## Search over share of Hf replaced by Zr for a target volume per atom in HfO2 (Pca2_1)

The aim here is to find the share of Hf replaced by Zr at which HfO2 (Pca2_1) has a volume per atom of 11.63 Å³, within 0.03 Å³. The volume per atom was calculated with MACE-MPA-0+D3(BJ) in MACE. Runs could be performed only at 0, 25, 50, 75 and 100 %.

At 75 %, the first calculation yields 11.49 Å³.

This lies below the target. To learn in which direction the value changes, a second run was made at 25 %, giving 11.21 Å³.

The value moved away from the target instead of toward it. A run on the other side, at 100 %, yields 11.62 Å³.

This value is close enough to the target of 11.63 Å³, and no further runs are needed.